## Finding the biaxial strain in the (001) plane that gives TiCoSb (half-Heusler) the density we want

You wanted to know at which biaxial strain in the (001) plane TiCoSb (half-Heusler) has a density of 7.58 g/cm³, to within 0.02 g/cm³. I ran PET-OMAD-S in UPET 0.3.1 at several settings to find out. Runs are possible at -1.2, 0, +1.2 and +2.4 % and at no setting in between.

At 0 %, the first result was 7.71 g/cm³. With the current value too high, and given that stretching a crystal usually lowers its density, the sensible next step was +2.4 %. It produced 7.46 g/cm³. From a linear estimate through the last two runs, the target should be at about +1.2 %. At +1.2 %, the nearest available setting, the result was 7.59 g/cm³. With that, the target of 7.58 g/cm³ is met within the tolerance, and the search is done.